Here we go through 12 crystals that contain nitrogen, calculating the bulk modulus of one at a time with SevenNet-l3i5 in SevenNet 0.13.0, until one reaches 143 GPa within 8 GPa.

Earlier calculations give the volume per atom for every candidate, as listed here.

```
candidate     structure  volume per atom (Å³)
AlGaIn3P3N2          Cm                 18.98
W3P2N             P-62c                 12.66
TiIn2Co5N2       I4/mmm                 11.93
Ge2SnN4          P2_1/m                 14.18
Hf5CN4             R-3m                 11.86
Mg3Zn3W2N8           Pm                 12.99
Mn4N              Pm-3m                 10.49
YInN2          I4_1/amd                 14.01
YScN2              C2/m                 13.22
AsNO         I2_12_12_1                 15.79
LaN           rock salt                 18.69
ZrTi4N5            Immm                 10.16
```

Earlier results for crystals that contain nitrogen show that those with a larger volume per atom mostly have a lower bulk modulus. This guides the choice of candidates.

Our first choice is AsNO, with a result of 40 GPa. We need a higher value, so we choose Hf5CN4 with its smaller volume per atom of 11.86 Å³. It gives 256 GPa. A linear estimate from the last two results places the target near a volume per atom of 13.92 Å³. The closest remaining candidate is YInN2, with 14.01 Å³. It gives 144 GPa. This crystal is the one we were looking for.